The share of Al replaced by Ga at which the density of MgAl2O4 (R3m) reaches 4.07 g/cm³ within 0.08 g/cm³ is sought. It is determined by PBEsol calculations with VASP 6.6.1. Calculations can be carried out only at 0, 25, 50, 75 and 100 %.

At 75 %, a value of 4.85 g/cm³ is obtained. This is too high, and the direction is not yet known, so a second run is made at 25 %. It gives 4.01 g/cm³. This result lies within the tolerance of the target value, so no further runs were made.